Young's modulus screening of crystals of three elements

Goal: pick, from 16 crystals of three elements, a crystal with a Young's modulus of 169.15 GPa within 10.00 GPa. The Young's modulus comes from PBEsol+U runs in VASP 6.6.1, one candidate at a time. Earlier calculations supply the mean nearest-neighbour distance for every candidate. The table collects these values.

| candidate | structure | mean nearest-neighbour distance (Å) |
|---|---|---|
| HfPbO3 | cubic perovskite | 2.22 |
| FePI | Pmn2_1 | 2.36 |
| HgZnTe2 | P-4m2 | 2.68 |
| ScNiBi | half-Heusler | 2.65 |
| FeSbI | Pmn2_1 | 2.54 |
| Zn2TeSe | P3m1 | 2.46 |
| Cd2SeO | P-4m2 | 2.38 |
| CrPbO3 | cubic perovskite | 2.08 |
| CuAgSe | Cmcm | 2.42 |
| FeAsI | Pmn2_1 | 2.43 |
| ScNiSb | half-Heusler | 2.59 |
| TiGeO4 | Cmmm | 1.93 |
| TiSiO4 | I-4m2 | 1.80 |
| SiGeO4 | Cmmm | 1.81 |
| ScNiP | half-Heusler | 2.41 |
| PbTiO3 | cubic perovskite | 2.14 |

Within crystals of three elements, a larger mean nearest-neighbour distance mostly means a lower Young's modulus, as earlier results show. This trend steers the selection.

1. The search begins with ScNiBi. Its Young's modulus comes out at 146.93 GPa.
2. To raise the value, we pick a crystal with a smaller mean nearest-neighbour distance, FeSbI at 2.54 Å. It gives 133.02 GPa.
3. The result for FeSbI moves away from the target, against the rule of thumb, so mean nearest-neighbour distance is not the only factor. The search continues. To raise the value, we pick a crystal with a smaller mean nearest-neighbour distance, FeAsI at 2.43 Å. It gives 155.45 GPa.
4. The linear estimate from the last two results points to a mean nearest-neighbour distance near 2.36 Å. We take FePI (2.36 Å), the nearest of those left, and get 173.94 GPa.

That result matches the target within the tolerance, and this crystal is the one the search looks for.